The question was at which share of S replaced by Se the longitudinal speed of sound of Cd3CoS4 (Amm2) reaches 3.69 km/s, within 0.02 km/s. We answered it with PET-OMat-S calculations in UPET 0.3.1. The possible settings were 25, 50, 75 and 100 %, and runs were restricted to these.

We started at 100 %, which gave 3.59 km/s.
After the first run at the end of the range gave too low a value, the only settings left were on one side of it. We ran 50 % next. The result was 3.87 km/s.
A linear estimate from the last two runs gave about 82 %. At 75 %, the nearest available setting, the result was 3.70 km/s.
It lay within the tolerance, and the search stopped there.